Aim: a crystal among 9 crystals of four elements with a band gap of 2.041 eV, within 0.100 eV. Method: PBE0@PBE in GPAW, one candidate at a time. Before these calculations, I had relaxed the crystal structures with PBE.

The mean atomic mass is already known for each candidate:

| candidate | structure | mean atomic mass (u) |
|---|---|---|
| HfSi2SnO8 | I-4m2 | 40.11 |
| BaLi2SnSe4 | I-42m | 73.23 |
| LiPd2BiO4 | P4/nmm | 61.59 |
| CsKPdBr4 | Pmmm | 85.43 |
| Al5GaAs3P3 | Cm | 43.53 |
| Mg2SiGeO6 | R3 | 24.53 |
| Ba3PbS2O10 | Cm | 52.71 |
| Al6SbAs2P3 | C2 | 43.87 |
| Ga2Tl2Te3Se | Cmcm | 126.25 |

For crystals of four elements, earlier results show the mean atomic mass and the band gap mostly moving in opposite directions: a higher mean atomic mass, a smaller band gap. I choose the candidates with this in mind. My first calculation is for Ba3PbS2O10. It gives 5.487 eV. The last value is too high. I continue with Ga2Tl2Te3Se, whose mean atomic mass of 126.25 u is higher, and get 1.634 eV. With the result below the target, I go to a lower mean atomic mass and calculate CsKPdBr4 (85.43 u). It gives 3.434 eV. Search closed without a match. From the results so far and the rule that guided the search, the wanted crystal should have a mean atomic mass between 85.43 u and 126.25 u, but none of the untried candidates falls in that range. The closest result was that of Ga2Tl2Te3Se, at 1.634 eV.